Let's find, for WSnO5 (Cm), the biaxial strain in the (001) plane at which the density is 7.15 g/cm³, allowing 0.01 g/cm³ either way. The calculations are done with PET-MAD-S 1.6 in UPET 0.3.1. Our options for the calculation are -0.75, 0, +0.75 and +1.5 %. Any answer has to be one of these.

The first run, at 0 %, gives 7.07 g/cm³. We are too low at this point. The physics helps here: stretching a crystal usually lowers its density. So we move to -0.75 %, and that gives 7.15 g/cm³. That is within the tolerance, so we stop.